# A screen of crystals of space group I4/mmm by maximum atomic spin moment

The aim is to find, among 9 crystals of space group I4/mmm, a crystal whose maximum atomic spin moment is 1.90 μB to within 0.20 μB. Candidates were calculated one after another using PBE+U in VASP. Values of the volume per atom from earlier calculations are available for all candidates and are shown in the table.

| candidate | volume per atom (Å³) |
|---|---|
| GdZn4Al4Fe4 | 14.8 |
| CsNa2Ni2F7 | 14.2 |
| Ba2MnTl2O6 | 16.6 |
| BaLa2Ni2O7 | 13.2 |
| Sr4V3TlO12 | 12.9 |
| Sr3V2O7 | 13.1 |
| Ba2CrWO6 | 14.3 |
| Sr5Mn2SbO10 | 14.5 |
| Gd2Cu6As5 | 17.5 |

For crystals of space group I4/mmm, earlier results indicate that the maximum atomic spin moment is mostly larger where the volume per atom is larger. The choice of candidates follows this tendency. A first calculation on Sr3V2O7 yields 0.97 μB. The value lies below the target. CsNa2Ni2F7, whose volume per atom is larger at 14.2 Å³, is therefore calculated next and gives 1.82 μB. This crystal meets the target within the tolerance and is the one sought.